### Screening crystals that contain mercury for a target minimum direct gap

Using PBEsol in VASP, candidates from 11 crystals that contain mercury are calculated one after another until one has a minimum direct gap of 1.773 eV, within 0.060 eV. Candidates and their volume per atom, known from earlier calculations:

\begin{tabular}{lr}
\hline
candidate & volume per atom (Å³) \\
\hline
Zn3Hg3SeS5 (P3m1) & 22.772 \\
AgHgAsS3 (Cc) & 21.490 \\
Na2HgSiO4 (C222\_1) & 14.540 \\
Mg3HgSe4 (P-43m) & 26.803 \\
Zn3Hg2SeS4 (Imm2) & 22.174 \\
Hg3Pb2Te4Se (Imm2) & 34.930 \\
Mg2Hg2TeSe3 (Pm) & 28.992 \\
Al2HgS4 (I-4) & 22.129 \\
Cu2HgI4 (I-42m) & 31.765 \\
MgZn4Hg3S8 (Pm) & 21.851 \\
Zn2HgTe2Se (Imm2) & 28.155 \\
\hline
\end{tabular}

Earlier results show a pattern for crystals that contain mercury. Those with a larger volume per atom mostly have a smaller minimum direct gap, which guides the next pick. Calculated first, Zn3Hg3SeS5 has a minimum direct gap of 0.285 eV. Below the target. A smaller volume per atom is tried with Na2HgSiO4 (14.540 Å³), which gives 1.738 eV. With this result the search is complete: this crystal meets 1.773 eV.